The question is which of 9 crystals that contain boron has a formation energy within 0.0500 eV/atom of -1.2756 eV/atom. r2SCAN calculations in GPAW are done for one candidate at a time.

The following table gives the volume per atom of every candidate. These values come from earlier calculations.

| candidate | structure | volume per atom (Å³) |
|---|---|---|
| BAs | wurtzite | 13.68 |
| Al3BSb2As2 | Amm2 | 23.36 |
| Ta6WB7 | C2/m | 11.89 |
| BP | wurtzite | 11.68 |
| BN | zinc blende | 5.87 |
| TaNb3B4 | Pm-3m | 12.17 |
| B3AsP2 | P3m1 | 12.34 |
| BN | wurtzite | 5.89 |
| InBP2 | P-4m2 | 17.85 |

For crystals that contain boron, earlier results indicate that the formation energy is mostly higher when the volume per atom is larger. This rule guided the next choice.

1. The first calculation is for InBP2 and gives -0.0295 eV/atom.
2. Because the result is too high, BN (zinc blende) is calculated next, as its volume per atom of 5.87 Å³ is smaller. It gives -1.3158 eV/atom.

Since the result agrees with -1.2756 eV/atom, this crystal is the one that was looked for.